Finding the pressure that gives InCuO2 (P6_3/mmc) a chosen minimum direct gap

The task: find the pressure at which InCuO2 (P6_3/mmc) has a minimum direct gap of 0.83 eV, within 0.01 eV. We calculate with LDA in SIESTA. We restrict the search to 0, 2, 4 and 8 GPa, since these are the only settings at which a run is possible.

A first calculation at 0 GPa gives 0.81 eV.

Our first choice is the setting at one end of the range, and the result is too low. Only one side is left to search. We continue with 2 GPa, which gives 0.86 eV. No available setting meets the tolerance. The target of 0.83 eV falls between 0 GPa and 2 GPa, of which 0 GPa comes closer with 0.81 eV. Interpolating linearly between them, we expect the target at roughly 0.8 GPa.